Screening of elemental crystals for longitudinal speed of sound

This memo describes a search among 12 elemental crystals for one with a longitudinal speed of sound of 4.709 km/s, within 0.100 km/s. Candidates are calculated one by one with optB88-vdW in VASP 6.6.1.

The candidates and their mean nearest-neighbour distance, as obtained in earlier calculations, are listed in the table below.

| candidate | structure | mean nearest-neighbour distance (Å) |
|---|---|---|
| Ti | fcc | 2.886 |
| Co | fcc | 2.480 |
| Ge | P6_3/mmc | 2.505 |
| Rh | fcc | 2.708 |
| Zr | fcc | 3.188 |
| Te | P3_121 | 2.919 |
| Pd | fcc | 2.783 |
| Ge | P4_32_12 | 2.546 |
| Ta | bcc | 2.869 |
| Si | diamond | 2.368 |
| Hf | fcc | 3.150 |
| Al | fcc | 2.866 |

Among elemental crystals, a larger mean nearest-neighbour distance has in earlier results mostly gone with a lower longitudinal speed of sound. The choice of candidates is guided accordingly. A first calculation, for Si, gives 8.715 km/s. The result lies above the target, so Hf is taken next because of its larger mean nearest-neighbour distance of 3.150 Å. It gives 3.537 km/s. A straight line through the last two results puts the target at a mean nearest-neighbour distance of about 2.973 Å. Of the remaining candidates, Te comes nearest (2.919 Å), and it gives 2.865 km/s. Against the expected tendency, Te gives a result further from the target. The mean nearest-neighbour distance evidently does not determine the outcome on its own, and the search proceeds. To raise the result, the next crystal has a smaller mean nearest-neighbour distance: Ge (P4_32_12), at 2.546 Å. Its calculation gives 4.411 km/s. Using a linear estimate from the last two results, the target corresponds to a mean nearest-neighbour distance of about 2.474 Å. Co is closest with 2.480 Å, and its calculation yields 6.100 km/s. A linear estimate from the last two results places the target near a mean nearest-neighbour distance of 2.534 Å. The closest remaining candidate is Ge (P6_3/mmc), at 2.505 Å. Its result is 4.700 km/s. The crystal sought has thus been found after six runs.